**Adjusting pressure to reach a chosen density in Sn3N4 (Fd-3m)**

I wanted to find the pressure at which the density of Sn3N4 (Fd-3m) reaches 7.821 g/cm³, within 0.020 g/cm³, using PET-MAD-S 1.6+D3(BJ) calculations in UPET. In this setup, runs are possible only at 0, 3, 6, 9 and 12 GPa.

I began with a run at 0 GPa, which gave 7.489 g/cm³. The last value was too low. Because pressure raises the density, I chose 3 GPa for the next run, and it gave 7.603 g/cm³. The linear estimate from the two latest runs is 8.7 GPa. Taking the nearest setting, 9 GPa, I obtained 7.813 g/cm³. The result lies within the tolerance of the target, so no further runs are needed.